The aim here is to find the biaxial strain in the (001) plane for which GaB2As3 (Imm2) has a density of 5.24 g/cm³, within 0.01 g/cm³, using PBE calculations in GPAW 26.7.0. Runs are limited to -0.5, 0, +0.5 and +1 %, and no intermediate settings are available.

At 0 %, the starting point, the result is 5.21 g/cm³.
So far the value is too low. It is known that stretching a crystal usually lowers its density. The search therefore moves to −0.5 %, which gives 5.24 g/cm³.
With this, the target of 5.24 g/cm³ is met within the tolerance, and the search stops here.